Among 10 crystals that contain lithium, we seek one whose elastic constant C13 equals 26.3 GPa within 1.0 GPa, evaluating the candidates one after another with SevenNet-0 in SevenNet. Earlier calculations provide the formation energy for every candidate, as summarised below.

```
candidate          formation energy (eV/atom)
Li2CdSnS4 (I-42m)                       -0.87
Li16Sb2N8O (R-3)                        -0.60
LiGaS2 (I-42d)                          -1.03
Li3LaAsP (P3m1)                         -1.02
Li3LaBiP (P3m1)                         -0.85
Li3LaSbP (P3m1)                         -0.92
Li6AlIn5 (P3m1)                         -0.25
LiSn2BiO6 (R3)                          -1.59
Li2MgPbP2O8 (P-3)                       -2.35
SrLi2MgP2O8 (P-3)                       -2.67
```

Earlier results for crystals that contain lithium show that those with a higher formation energy mostly have a lower elastic constant C13, and this guided the choice of candidates.

Starting with Li3LaBiP, the calculated elastic constant C13 is 31.9 GPa. This is too high, so a crystal with a higher formation energy comes next: Li16Sb2N8O, whose formation energy is -0.60 eV/atom. It gives 46.8 GPa. Against the rule of thumb, the step to Li16Sb2N8O moved the result away from the target. The formation energy is therefore not all that matters, and we carry on. Since the result lies above the target, we turn to a crystal with a higher formation energy, namely Li6AlIn5 (-0.25 eV/atom), which yields 25.7 GPa. Its value matches the target of 26.3 GPa within the tolerance, so this crystal is the one the search was looking for.